Among 13 crystals that contain vanadium, a crystal with an elastic constant C11 of 370 GPa is sought, with a tolerance of 10 GPa. Each candidate is calculated in turn, using PET-OMAD-S in UPET. The candidates are listed below together with their volume per atom. Each value is taken from earlier calculations.

```
candidate,structure,volume per atom (Å³)
Ta2VN3,P-6,10.5
VRh3,Cu3Au type,13.2
ZrV2,cubic Laves,15.9
Li3VTe4,P-43m,34.6
Nb2VCN2,P3m1,10.0
NbV5C3,P31m,11.1
VSi3C4,P3m1,10.6
Ta2V3MoC6,P3m1,9.7
TaV2,cubic Laves,14.6
VSe,WC type,14.8
Ti2VCN2,I4mm,9.2
TaVSiC,R3m,12.5
V2Sn,I4/mmm,15.4
```

Among crystals that contain vanadium, a larger volume per atom mostly goes with a lower elastic constant C11, as earlier results show. The search uses this to choose the next candidate.

V2Sn is calculated first. The result is 219 GPa. Since the result is too low, Ti2VCN2 is chosen next for its smaller volume per atom of 9.2 Å³. It yields 490 GPa. A straight line through the last two points indicates a volume per atom of about 11.9 Å³, and TaVSiC, whose volume per atom of 12.5 Å³ is the nearest among the rest, returns 270 GPa. Line through the last two results: volume per atom ≈ 11.0 Å³. Nearest candidate left is NbV5C3 at 11.1 Å³. It gives 408 GPa. The search closes here without a result. The rule that guided it, applied to the values obtained, calls for a volume per atom from 11.1 Å³ to 12.5 Å³. No untried candidate lies in that range. Of the crystals computed, NbV5C3 came closest, with 408 GPa.